# SrLi2SiO4 (P3_121): reaching a target band gap by varying the pressure

Question: at which pressure does the band gap of SrLi2SiO4 (P3_121) reach 4.887 eV, within 0.020 eV? Calculations with PBE in CP2K answer it. Before these calculations, all structures had been relaxed with PBEsol. Runs are available only at 0, 5, 10 and 15 GPa.

The first run is at 5 GPa. It gives 5.085 eV. Too high. A second run at 0 GPa shows which way to go. It gives 4.901 eV. This meets the target of 4.887 eV. No further runs.